Among 14 crystals that contain boron, we want one with a mean nearest-neighbour distance of 2.3120 Å, give or take 0.0200 Å. The calculations use PBEsol in VASP and treat one candidate per run.

To guide the choice, here is the mean atomic mass of every candidate, known before the search.

| candidate | structure | mean atomic mass (u) |
|---|---|---|
| AlB2Sb2P | P3m1 | 54 |
| GdCo3B2 | P6/mmm | 59 |
| GaCdB4 | Pmmm | 38 |
| Sr2BIN2 | R-3m | 57 |
| AlB4Sb5 | R3m | 68 |
| Y2Re4Si2BC | C2/m | 100 |
| Y3MnB7 | Cmcm | 36 |
| LaB2 | P6/mmm | 54 |
| GaCu2Si2B | P-6m2 | 44 |
| LaB2C2 | P4/mbm | 37 |
| Cr5SiB2 | I4/mcm | 39 |
| GaBSbP | P3m1 | 58 |
| WMoB4 | P6_3mc | 54 |
| BAsO4 | I-4 | 25 |

Earlier results for crystals that contain boron show that those with a higher mean atomic mass mostly have a larger mean nearest-neighbour distance. This guides which candidate to try next.

First up is GdCo3B2, with a result of 2.1984 Å. The result is below the target. We move to a crystal with a higher mean atomic mass, AlB4Sb5 at 68 u, and obtain 2.3033 Å. Its result is within the tolerance, so the search stops here with this crystal as the answer.